The task is to find, among 9 films with (11-20) faces, a crystal whose surface energy is 2.299 J/m² to within 0.070 J/m². Candidates are computed one by one with PBEsol in VASP. From earlier calculations, the candidates have these values of mean nearest-neighbour distance:

```
candidate	crystal structure	film	mean nearest-neighbour distance (Å)
HfMoN2(11-20)	P-6m2	3.6 Å	2.031
TiNiSi4(11-20)	R-3m	3.6 Å	2.300
CrMoCN(11-20)	P3m1	5.6 Å	1.934
ScInO3(11-20)	R3m	3.4 Å	2.017
TaCuO3(11-20)	R-3c	10.3 Å	1.892
CeTiS2(11-20)	R-3m	5.6 Å	2.474
LiCoO2(11-20)	P6_3mc	7.0 Å	1.869
MgZn2HgS4(11-20)	P3m1	9.8 Å	2.344
Pb2SeS(11-20)	P3m1	10.1 Å	2.752
```

The choice is guided by what earlier results show for films with (11-20) faces, namely that a larger mean nearest-neighbour distance mostly comes with a lower surface energy.

1. Our first choice is CeTiS2(11-20). Its surface energy is 1.089 J/m².
2. To bring the value up, we pick ScInO3(11-20), whose mean nearest-neighbour distance of 2.017 Å is smaller. This yields 1.058 J/m².
3. This is a step in the wrong direction: ScInO3(11-20) departs from the target despite the rule of thumb. So the mean nearest-neighbour distance does not decide everything, and we carry on. To bring the value up, we pick LiCoO2(11-20), whose mean nearest-neighbour distance of 1.869 Å is smaller. This yields 2.257 J/m².

This is the crystal we were looking for, and the search ends here.